**Using the biaxial strain in the (001) plane to bring the strain normal to the plane of ZrHf2TiO8 (P-42m) to a chosen value**

The question was at which biaxial strain in the (001) plane the strain normal to the plane of ZrHf2TiO8 (P-42m) would reach −0.38 %, within 0.07 %, and we answered it with PBEsol calculations in VASP. Only the settings -1, -0.5, +0.5 and +1 % are admissible for the calculations.

The first run, at +1 %, gave −0.70 %. At this point the value was too low. We knew that a crystal that is stretched in a plane usually gets thinner across it, so we moved to +0.5 %, which gave −0.36 %. So we had hit the target within the tolerance and stopped. Interpolating between the runs, we found that exactly −0.38 % would have been reached at about +0.529 %.